**Tuning the density of FePt (P4/mmm) by biaxial strain in the (110) plane**

At which biaxial strain in the (110) plane does the density of FePt (P4/mmm) come to 16.30 g/cm³, to within 0.03 g/cm³? This question is addressed through PBEsol calculations carried out in VASP. Calculations can be carried out only at the following settings: -4.5, -3, -1.5 and 0 %.

The initial run was made at 0 % and produced 15.65 g/cm³. Because stretching a crystal usually lowers its density, a value that is too low indicates which side of the range to pursue. The run at -3 % was chosen on that basis and yields 16.08 g/cm³. A linear estimate from the last two results places the target at about -4.5 %. The run was made at -4.5 %, the closest setting available, and yielded 16.31 g/cm³. This lies within the tolerance of the target, and the search is concluded after three runs.